To find the crystal among 14 crystals of space group Pmm2 that contain oxygen whose minimum direct gap is 2.455 eV, within 0.100 eV, the candidates were calculated one by one with CP2K at the PBE level.

The formation energy of each candidate is already known from earlier calculations and is listed in the table below.

```
candidate   formation energy (eV/atom)
Ba3HfTi2O9                       −3.21
TaVO5                            −2.56
Nb2O5                            −2.54
BaTi2SnO6                        −2.68
YTaPb2O6                         −2.37
BaSrHf2O6                        −3.43
CaZr2PbO6                        −2.83
ScTaPb2O6                        −2.40
SrTiSeO2                         −2.38
Zr3HfO8                          −3.45
SrCaHf2O6                        −3.37
LiZr2AlO6                        −2.80
ScCuSeO                          −1.55
Sr2ScNbO6                        −3.07
```

Earlier results for crystals of space group Pmm2 that contain oxygen show that those with a higher formation energy mostly have a smaller minimum direct gap, and this trend was used to guide the choice of candidates.

Starting with ScCuSeO, the minimum direct gap comes out as 0.332 eV. As this is too low, a crystal with a lower formation energy was needed, so Nb2O5 (formation energy of −2.54 eV/atom) came next and gave 2.077 eV. From a linear estimate based on the last two results, the target lies at a formation energy of about −2.75 eV/atom. I therefore chose LiZr2AlO6, the nearest remaining candidate with −2.80 eV/atom, which gives 2.467 eV. That is within the tolerance, which identifies this crystal as the one being searched for.